To find the biaxial strain in the (10-10) plane that brings the density of NbSi2 (P6_222) to 5.40 g/cm³ (tolerance 0.02 g/cm³), we ran a series of r2SCAN calculations in GPAW 26.7.0. Within this study, runs can be made at -1.5, 0, +1.5 and +3 % and at no other setting.

Our initial setting of 0 % gives 5.66 g/cm³. At this stage the result was too high. It is known that stretching a crystal usually lowers its density, so +3 % was chosen next, giving 5.39 g/cm³.

This lies within the tolerance, and the search for 5.40 g/cm³ ended after two runs. Between the runs, interpolation places 5.40 g/cm³ at about +2.89 %.